# Finding the share of W replaced by Ti that gives W (Pm-3n) a chosen density of states near the Fermi level

At which share of W replaced by Ti does the density of states near the Fermi level of W (Pm-3n) reach 0.63 states/eV per atom, within 0.01 states/eV per atom? This section answers the question with r2SCAN calculations in the unnamed plane-wave code. The runs can only be made at the following settings: 0, 3.12, 6.25 and 12.5 %.

The search begins with a run at 0 %, which gives 0.38 states/eV per atom.

The first run was made at an extreme setting, and the result was below the target. This leaves settings on one side only. We therefore try 3.12 % next and obtain 0.41 states/eV per atom.

The direction is right and the step too small. The next run, at 6.25 %, gives 0.49 states/eV per atom.

The last two runs define a straight line, which crosses the target at about 11.7 %. At 12.5 %, the nearest available setting, the result is 0.63 states/eV per atom.

This is within the tolerance, so the search ends after four runs.